This search finds the strain along [0001] under uniaxial stress for which TiS (NiAs type) reaches a transverse strain of -0.28 %, with a tolerance of 0.05 %. Runs use PBEsol in GPAW. The answer must come from runs at -1.6, -0.8, +0.8 and +1.6 %, since these are the only settings that can be computed.

The first run, at -1.6 %, gives 0.57 %.
A crystal that is stretched in one direction usually shrinks across it. As the value is too high, -0.8 % is the next setting to try. It gives 0.28 %.
A linear estimate from the last two runs puts the target at about +0.74 %. The run at +0.8 %, the closest setting, gives -0.27 %.
This is close enough to -0.28 %. The search is complete.